The aim is to find the pressure at which Sr2Cl2O (Cmmm) has a lattice parameter a of 4.9504 Å (tolerance 0.0090 Å). Calculations were run with r2SCAN in VASP 6.6.1. The available settings are limited to 0, 1.5, 3 and 6 GPa.

At 0 GPa, the starting point, the result is 5.0655 Å. It is known that pressure usually shortens the lattice parameters. As the value at this point was too high, 3 GPa was chosen next and returned 4.9561 Å. This is within the tolerance of the target, so the search ends here.